The strain along [001] under uniaxial stress at which MnCo4Ni3 (P-4m2) reaches a given mean nearest-neighbour distance

The task is to find the strain along [001] under uniaxial stress at which MnCo4Ni3 (P-4m2) has a mean nearest-neighbour distance of 2.4922 Å, within 0.0004 Å. The runs use MACE-MPA-0 in MACE. Only the following settings are available: -2, -1, 0, +1 and +2 %.

At 0 %, the first run gives 2.4881 Å.

Because stretching a crystal usually moves its atoms apart and the current value is too low, the next setting to try is +2 %. This yields 2.4920 Å. The target was 2.4922 Å. This result is within the tolerance, so the search ends.